Among 11 films with (100) faces, which one comes to an electron affinity of 4.25 eV, within 0.10 eV? To find out, LDA calculations are run in CP2K, one crystal at a time. The crystal structures were relaxed beforehand with PBEsol, a different method from the one used for these values.

Earlier calculations give the following values of band gap for the candidates.

| candidate | crystal structure | film | band gap (eV) |
|---|---|---|---|
| KLaTiO4(100) | P4/nmm | 5.7 Å | 2.276 |
| Zn3CdHgSe5(100) | Imm2 | 6.2 Å | 1.213 |
| SiGe4(100) | C2/m | 5.7 Å, H-capped | 1.639 |
| Zn5TeSeS3(100) | Imm2 | 3.9 Å | 1.785 |
| Al4GaP5(100) | Imm2 | 3.9 Å | 2.154 |
| Al3In2As5(100) | Imm2 | 6.2 Å | 0.378 |
| GaInP2(100) | Pmn2_1 | 6.0 Å | 1.051 |
| AlIn2N3(100) | Cmc2_1 | 15.3 Å | 0.876 |
| NaN3(100) | C2/m | 17.7 Å | 3.964 |
| GaInTeS(100) | Pmn2_1 | 8.2 Å | 0.417 |
| Sc2AlN3(100) | Cmc2_1 | 16.0 Å | 0.871 |

Among films with (100) faces, a larger band gap has mostly gone with a smaller electron affinity in earlier results. The search uses this to pick candidates.

We start with Zn5TeSeS3(100). Its electron affinity comes out as 3.38 eV.

The result is too low. We move to a crystal with a smaller band gap, GaInP2(100) (1.051 eV), which gives 4.66 eV.

A straight line through the last two results puts the target at a band gap of about 1.286 eV. Of the crystals left, Zn3CdHgSe5(100) comes nearest, at 1.213 eV, and gives 4.20 eV.

So this crystal meets the target 4.25 eV, and no further candidates need to be checked.